Fe (bcc): density of states near the Fermi level as controlled by thickness of a film with (001) faces

Target: a density of states near the Fermi level of 1.213 states/eV per atom ± 0.002 states/eV per atom for Fe (bcc). The setting varied is thickness of a film with (001) faces, and each run is a PBEsol calculation in FLEUR. Before these calculations, all geometries had been optimised using PBE. The available settings are limited to 5.7, 8.5, 11.3 and 14.2 Å.

Starting at 8.5 Å, the value obtained is 1.218 states/eV per atom.

Too high so far. To establish the direction, a second point is taken at 5.7 Å, which yields 1.421 states/eV per atom.

The last step went the wrong way, so the next run is at 14.2 Å, on the other side. It gives 1.168 states/eV per atom.

The target falls between 8.5 Å and 14.2 Å. A run at 11.3 Å, within that range, returns 1.212 states/eV per atom.

The result falls within the tolerance, which completes the search.